At which biaxial strain in its plane does the band gap of MgAl2H8 (single layer) come to 4.62 eV, to within 0.01 eV? This question is addressed through WC calculations carried out in FLEUR MaX-R8.1. Structural relaxation had been carried out in advance with r2SCAN, and the resulting geometries were used as given. Only the settings 0, +0.5, +1 and +1.5 % are open to calculation in the present work.

The initial run was made at +0.5 % and produced 4.56 eV.
As the value is too low and the direction of the dependence is not yet known, a second run followed at +1.5 %, with the result 4.46 eV.
On a straight-line estimate through the last two results, the target lies at about -0.10 %. The next run was therefore made at 0 %, the nearest possible setting, and gave 4.62 eV.
The tolerance is met, and the search is accordingly closed.